Searching crystals of space group R32 that contain oxygen for a crystal of given effective electron mass

Out of 9 crystals of space group R32 that contain oxygen, which has an effective electron mass of 0.25 mₑ, within 0.01 mₑ? I computed candidates one after another with LDA in SIESTA.

Each candidate's band gap, from earlier calculations:

```
candidate  band gap (eV)
YTlO3               1.09
ScInO3              2.85
ZnSnO3              1.11
SrSc2B2O7           4.50
YInO3               2.58
YAlO3               4.11
BaSc2B2O7           4.22
AlInO3              2.54
MgSnO3              2.15
```

Among crystals of space group R32 that contain oxygen, those with a larger band gap have mostly had a larger effective electron mass in earlier results. That guides which candidate to try. I started with BaSc2B2O7. Its effective electron mass comes out as 0.58 mₑ. Since the value is too high, the next candidate is ZnSnO3, whose band gap is smaller (1.11 eV). Result: 0.19 mₑ. Too low. A larger band gap should help, so the next candidate is MgSnO3, with a band gap of 2.15 eV. It gives 0.25 mₑ. So this one matches 0.25 mₑ, and the search ends here.